To find the biaxial strain in the (0001) plane that gives CdGeN2 (P3m1) a mean nearest-neighbour distance of 1.962 Å (within 0.001 Å), I ran SIESTA with PBE at several settings. We can only run it at 0, +1, +2 and +3 %.

The starting point was +2 %, which gave 1.976 Å.

The value is too high. From physics, stretching a crystal usually moves its atoms apart. So the next run uses 0 %. The result is 1.962 Å. This lies within the tolerance of the target. The search took two runs.